### Finding the share of Te replaced by Se that gives ZnBeTe2 (R3m) a chosen electronic permittivity

Goal: an electronic permittivity of 6.77 for ZnBeTe2 (R3m), within 0.07, by choosing the share of Te replaced by Se. Method: r2SCAN, run in the unnamed code. Runs are available only at 0, 33.3, 50, 83.3 and 100 %.

First run: at 83.3 %, the result is 6.24.

We are below the target. To learn the direction, a second run is needed. At 50 % it gives 6.74.

That result is close enough to the target of 6.77. The search stops here.